### Matching a target shear modulus within crystals that contain titanium

The question here is which of 10 crystals that contain titanium has a shear modulus of 77.96 GPa, within 3.00 GPa. We calculate the shear modulus for one candidate at a time with PET-OMat-S in UPET 0.3.1.

The table below lists the mean nearest-neighbour distance for each candidate, as found in earlier calculations.

| candidate | mean nearest-neighbour distance (Å) |
|---|---|
| TiNi4W (C2/m) | 2.55 |
| Ti2CuMo (P4/mmm) | 2.70 |
| Zr3HfTi2N6 (Cm) | 2.20 |
| Zr4TiN5 (C2/m) | 2.23 |
| Ti2TaNbSi8 (C222) | 2.55 |
| TiWCS (P-6m2) | 2.25 |
| TiIrWMo (F-43m) | 2.72 |
| TiMo2 (I4/mmm) | 2.70 |
| TiTaAl8Co2 (Imm2) | 2.59 |
| HfTi7Si7Ge (Pm) | 2.51 |

Earlier results for crystals that contain titanium show that those with a larger mean nearest-neighbour distance mostly have a lower shear modulus. We use that to pick the next candidate.

The first candidate is TiTaAl8Co2, and its shear modulus comes out as 54.47 GPa. That is too low, so we pick a crystal with a smaller mean nearest-neighbour distance next: HfTi7Si7Ge, whose mean nearest-neighbour distance is 2.51 Å. It gives 88.86 GPa. The result is above the target, so we move to a larger mean nearest-neighbour distance and try TiNi4W, at 2.55 Å. It gives 77.16 GPa. So this crystal matches within the tolerance, and the search stops here.